To find where the mean nearest-neighbour distance of ZrHfO4 (Pmmn) comes to 2.0795 Å, within 0.0020 Å, we vary the biaxial strain in the (001) plane and calculate each setting with r2SCAN in VASP. We can compute the crystal only at -1.5, -0.75, 0, +0.75 and +1.5 %.

We start at −0.75 % and obtain 2.0561 Å. So far the result is too low, and physics points the way: stretching a crystal usually moves its atoms apart. The search therefore tries +0.75 % and obtains 2.0714 Å. Fitting a straight line to the last two runs, we expect the target at about +1.54 %. The run at +1.5 %, the nearest setting, returns 2.0789 Å. This result lies close enough to the target of 2.0795 Å, and the search ends after three runs.